For CaMg2Sb2 (P-3m1), we search for the biaxial strain in the (10-10) plane that gives a mean nearest-neighbour distance of 2.8781 Å within 0.0009 Å. The runs use LDA in SIESTA 5.4.2. Calculations are available only at -1.2, 0, +1.2 and +2.4 %.

The search begins at +2.4 %, with a result of 2.8950 Å. Because stretching a crystal usually moves its atoms apart, a result that is too high points to +1.2 %. That setting gives 2.8940 Å. The change was in the right direction but too small. We go further, to -1.2 %, and obtain 2.8778 Å. This value is close enough to 2.8781 Å. The search is complete after three runs. An interpolation between the runs places exactly 2.8781 Å at about -1.16 %.